Calculations with PBE, performed in SIESTA, are used to determine the biaxial strain in the (001) plane at which the mean nearest-neighbour distance of In6IrSi2O8 (Fm-3m) equals 2.0029 Å to within 0.0008 Å. Calculations are available only at the following settings: -3.6, -2.4, -1.2 and 0 %.

The search begins at 0 %, where the result is 2.0084 Å. So far the value is too high. It is known that stretching a crystal usually moves its atoms apart. The search therefore moves to −1.2 %, and the result is 2.0032 Å. This is within the tolerance around the target, and no further runs are needed. The search required two runs in total.